Which of 11 crystals that contain tellurium has a formation energy of -0.3537 eV/atom, within 0.0200 eV/atom? Calculations in VASP 6.6.1 with PBE+D3(BJ) answer this, one candidate after another.

The table below gives the mean nearest-neighbour distance for each candidate. These values come from earlier calculations.

| candidate | mean nearest-neighbour distance (Å) |
|---|---|
| In6Te2Se3S (Cm) | 2.6682 |
| Hf5Te2Se2S6 (Cm) | 2.5853 |
| Ga2Sb2Te3S3 (Cm) | 2.4750 |
| Bi3SbTe3S3 (R3m) | 2.9138 |
| In4TeSeS2 (P3m1) | 2.6504 |
| GaTlTeSe (P3m1) | 2.6707 |
| Sc2Sb2Te3Se3 (Cm) | 2.7776 |
| PdPtTe2Se2 (Pm) | 2.6004 |
| WMoTe4 (P-6m2) | 2.7201 |
| Bi4Sb2Te9 (C2/m) | 3.0626 |
| TiSn3Te8 (P-3m1) | 2.9321 |

For crystals that contain tellurium, earlier results link mean nearest-neighbour distance and formation energy. When the mean nearest-neighbour distance is larger, the formation energy is mostly higher as well. This guides the search.

The first candidate is GaTlTeSe. Its formation energy comes out at -0.2000 eV/atom. This is above the target. A smaller mean nearest-neighbour distance should help. PdPtTe2Se2 has a mean nearest-neighbour distance of 2.6004 Å, and its result is -0.3568 eV/atom. This crystal meets the target within the tolerance. No further candidates are needed.